To find the biaxial strain in the (100) plane at which PbO (Pbcm) had a minimum direct gap of 3.643 eV, within 0.005 eV, a series of DD-RSH-CAM calculations was run in VASP. These calculations were based on structures that had earlier been relaxed with r2SCAN+rVV10. Only the settings 0, +1.2, +2.4 and +3.6 % were available for the runs.

At 0 %, the first run gave 3.559 eV.

At the outermost setting the value was too low. This left the settings on one side only, and of these +2.4 % was taken next. It gave 3.640 eV. This was within the tolerance, and the search ended there.